Finding the biaxial strain in the (111) plane that gives AlRu (CsCl type) a chosen Fermi velocity

At which biaxial strain in the (111) plane does the Fermi velocity of AlRu (CsCl type) reach 5.67 ×10⁵ m/s, within 0.01 ×10⁵ m/s? TPSS calculations in Quantum ESPRESSO 7.5 answer this. A relaxation with PBEsol provides the crystal structures used here. Only -1.5, -0.75, 0, +0.75 and +1.5 % are available as settings for the runs.

A first run at +0.75 % returns 5.54 ×10⁵ m/s. The value is too low. A single run cannot show the direction, so a second run at 0 % follows and gives 5.61 ×10⁵ m/s.

A linear estimate puts the target at about -0.64 %. The closest available setting is -0.75 %, which yields 5.67 ×10⁵ m/s. The result meets the target 5.67 ×10⁵ m/s within the tolerance, and we stop here after three runs.